### Which share of Sn replaced by Ge sets the lattice parameter c of SnO2 (rutile) to a given value

For SnO2 (rutile), I searched for the share of Sn replaced by Ge that gives a lattice parameter c of 3.240 Å within 0.020 Å, using PBE in GPAW 26.7.0. The setting can only take the values 0, 25, 50, 75 and 100 %.

Starting at 75 % gives 2.994 Å. That is too low, and one run does not show which direction helps, so I ran 25 % as well: 3.151 Å. Not far enough yet, so further along at 0 %. Result: 3.230 Å. That is close enough to 3.240 Å to be within the tolerance, so no further runs are needed.